**Control of the density of states at the Fermi level of TiMo (Cmmm) by pressure**

The aim was to find the pressure that brings the density of states at the Fermi level of TiMo (Cmmm) to 1.10 states/eV per atom, within 0.01 states/eV per atom. The calculations used rVV10 in Quantum ESPRESSO 7.5. Before these calculations, the structures were relaxed with PBE, which is a different method. The accessible settings are restricted to 0, 4, 8, 12 and 16 GPa.

At 0 GPa, the first calculation gave 1.21 states/eV per atom. Starting at the limit of the range, the first run gave too high a value. The remaining settings all lie on one side of it. Of these, 4 GPa comes next. Its run gives 1.17 states/eV per atom. A linear estimate from the last two runs places the target near 11.0 GPa. We used the nearest available setting, 12 GPa, and obtained 1.10 states/eV per atom. This meets the tolerance. In total, the search required three runs.